A target formation energy among crystals of space group P2_1/m that contain sulfur

This part records a search among 12 crystals of space group P2_1/m that contain sulfur for a formation energy of -0.736 eV/atom, within 0.050 eV/atom. Each candidate was calculated on its own with rev-vdW-DF2 in VASP. I already had the mean atomic mass of each candidate. The list follows.

| candidate | mean atomic mass (u) |
|---|---|
| GeSnS2 | 63.9 |
| Sn3S2 | 84.0 |
| Sn2Se3S | 84.4 |
| Ge3SO6 | 34.6 |
| Pb3SO6 | 75.0 |
| WMoSe3S | 91.5 |
| Mo2SeS3 | 61.2 |
| Ge4Te2SeS | 82.1 |
| ReMoS4 | 68.4 |
| PtSeS | 102.0 |
| Sn3SO6 | 48.4 |
| Pt2Se3S | 109.9 |

In my earlier results for crystals of space group P2_1/m that contain sulfur, those with a higher mean atomic mass mostly also have a higher formation energy. I used this to guide the choice, but only within crystals of space group P2_1/m that contain sulfur. First I calculated Ge4Te2SeS and got -0.182 eV/atom. Since the result was too high, the next candidate needed a lower mean atomic mass. I chose Mo2SeS3, with 61.2 u, and got -0.947 eV/atom. From a linear estimate through the last two results, the target lies near a mean atomic mass of 67.0 u. The closest remaining candidate is ReMoS4, at 68.4 u. It gave -0.729 eV/atom. With this result within the tolerance, the search is over after three runs, and this is the crystal I was after.